Which shear strain between [0001] and [11-20] gives AlCu4 (R-3m) a mean nearest-neighbour distance of 2.4945 Å, within 0.0030 Å, is determined here by calculations with PBEsol in VASP 6.6.1. Runs could be performed at 0, +1.8, +3.6 and +5.4 % and at no other settings.

To begin with, a run at +5.4 % gives 2.4744 Å.

With the first run placed at the extreme end of the range and its result too low, the search could only move in one direction. +3.6 % was therefore tried next, giving 2.4930 Å. Since this is within the tolerance of the target value, the search was complete after two runs.